Finding the pressure that gives TaNbAsP (Imm2) a target lattice parameter b

At which pressure does the lattice parameter b of TaNbAsP (Imm2) reach 3.3889 Å, within 0.0010 Å? This is answered here by calculations with MACE-MPA-0 in MACE. For reference, the available settings are 0, 2.5, 5, 7.5 and 10 GPa, and no others.

A first run is made at 0 GPa. The result is 3.4047 Å. A value that is too high calls for a change of setting, and pressure usually shortens the lattice parameters. The next choice is 5 GPa, with a result of 3.3891 Å. That is close enough to the target of 3.3889 Å, and the search stops here.